Tuning the maximum zone-centre phonon frequency without LO shift of NbSe2 (single layer) by biaxial strain in its plane

The aim here is to find the biaxial strain in its plane at which NbSe2 (single layer) has a maximum zone-centre phonon frequency without LO shift of 294.6 cm⁻¹, to within 0.5 cm⁻¹. The runs were done with r2SCAN in GPAW 26.7.0. Calculations are available only at the following settings: -0.5, 0, +0.5 and +1 %.

A first calculation at +0.5 % yields 291.0 cm⁻¹.

This falls short of the target, but a single run cannot tell which way to go. A second run at 0 % gives 294.7 cm⁻¹.

That is close enough to the target of 294.6 cm⁻¹, and the search ends.